## Finding the biaxial strain in the (100) plane at which BiSb3Te5Se (Cm) attains a chosen strain normal to the plane

At what biaxial strain in the (100) plane does BiSb3Te5Se (Cm) reach a strain normal to the plane of −3.33 %, within 0.30 %? I addressed this with a series of MACE-MPA-0+D3(BJ) calculations in MACE. Calculations can be carried out only at the following settings: -2.4, -1.2, +1.2 and +2.4 %.

I started the search at +1.2 %, which gave −1.59 %.

It is known that a crystal that is stretched in a plane usually gets thinner across it. As my value so far was too high, I moved to +2.4 %, where the calculation gave −3.29 %. With this value inside the tolerance, I stopped the search after two runs in total.